We search for the strain along [100] under uniaxial stress at which the volume per atom of Al7Ga2As6P3 (Cm) reaches 21.84 Å³ within 0.02 Å³, computing each run with GFN1-xTB in tblite 0.8.0. We restrict the calculations to the settings -4.5, -3, -1.5 and 0 %, since the setup admits no others.

At -1.5 %, the first calculation yields 21.69 Å³.

So far the value is too low. We know that stretching a crystal usually gives it more volume. The next run therefore uses 0 % and returns 21.83 Å³. The value falls within the tolerance. We stop the search.